Which pressure gives Ge3N4 (I-43d) a lattice parameter a of 6.79 Å, within 0.01 Å? We address this with SevenNet-0 calculations in SevenNet 0.13.0. Calculations are available only at 0, 2, 4 and 6 GPa.

Our first run uses 4 GPa and returns 6.82 Å. The result to date is too high. The next step follows from the fact that pressure usually shortens the lattice parameters. Setting 6 GPa gives 6.79 Å. This is within the tolerance, so no further run is needed.